To find a minimum optical phonon frequency of 119 cm⁻¹ within 5 cm⁻¹ among 13 crystals of space group P3m1, candidates are calculated one at a time with PBEsol in Quantum ESPRESSO 7.5.

The mean nearest-neighbour distance of each candidate, known from earlier calculations, is listed below.

```
candidate  mean nearest-neighbour distance (Å)
GaBN2                                   1.6513
ZnBeHgTe3                               2.5645
ScAl3N4                                 1.9166
CuSbS2                                  2.3374
ZnCd3Te4                                2.7461
YScIn2N4                                2.1433
Mg2HgS3                                 2.4625
Al2GaP3                                 2.3625
YAlO3                                   1.9624
In3SbAsP                                2.6202
Al2GaP2N                                2.1271
In2AsP                                  2.5699
ScAlP2                                  2.4101
```

Earlier results for crystals of space group P3m1 show that those with a larger mean nearest-neighbour distance mostly have a lower minimum optical phonon frequency, which guides the choice.

1. We start with Al2GaP3, whose minimum optical phonon frequency comes out as 80 cm⁻¹.
2. The value falls short of the target, so YScIn2N4, with a smaller mean nearest-neighbour distance of 2.1433 Å, comes next and gives 76 cm⁻¹.
3. The result for YScIn2N4 runs against the rule of thumb and lies further from the target, so more than the mean nearest-neighbour distance matters. We continue. Since the result is too low, we turn to a smaller mean nearest-neighbour distance and take ScAl3N4 (1.9166 Å). It gives 119 cm⁻¹.

This crystal matches the target of 119 cm⁻¹ within tolerance and is the one sought, found after three runs.